The task is to find which of 12 crystals that contain hafnium has a volume per atom of 14.297 Å³, within 0.200 Å³. The volume per atom is computed with PET-OMAD-S in UPET 0.3.1, one candidate at a time. For each candidate the mean atomic mass is known in advance. The values are as follows.

```
candidate	structure	mean atomic mass (u)
BaHfIr6Si4	P6/mmm	131.79
Hf2Nb5N7	C2/m	65.68
ZrHfSi4	Pmma	63.68
Hf3AlN2	Immm	98.41
Hf5NbC3	P31m	113.49
Hf2Ti5N7	Immm	49.60
HfTiSi2	Pmc2_1	70.63
HfTiCN	P4/mmm	63.09
HfGeO4	I4_1/a	52.52
Hf3SiO8	Immm	57.63
ZrHfO4	Pban	55.62
HfNbO4	P-4m2	55.90
```

In earlier results for crystals that contain hafnium, candidates with a higher mean atomic mass mostly showed a larger volume per atom. That trend guides the selection here.

Run 1: Hf3SiO8, giving 11.177 Å³.

Since the value is too low, the next choice is Hf3AlN2, whose mean atomic mass of 98.41 u is higher. It yields 14.406 Å³.

This is close enough to the target, and the search among the candidates ends here after two runs.